Search for the share of Cu replaced by Co at which Cu (fcc) reaches a set Debye temperature

Using MACE with MACE-MPA-0, I determine at which share of Cu replaced by Co the Debye temperature of Cu (fcc) is 335.31 K, to within 9.00 K. My calculations are restricted to the settings 0, 25, 50, 75 and 100 %, so I cannot evaluate any value in between.

Run 1 is at 100 %. It gives 512.98 K. The first run, at the extreme end of the available settings, gave a result that was too high, so only the settings on one side of it remain. I continue with 75 %, which gives 468.80 K. The value moved toward the target without reaching it, so I continue to 50 %. It gives 414.40 K.

From a straight line through the last two results, I expect the target near 14 %. At 25 %, the nearest setting I can use, the result is 371.34 K. I estimate the target at about 4 % with a straight line through the previous two runs. Running at 0 %, the nearest setting, I obtain 333.47 K. That meets the target of 335.31 K within the tolerance, and the search ends after five runs.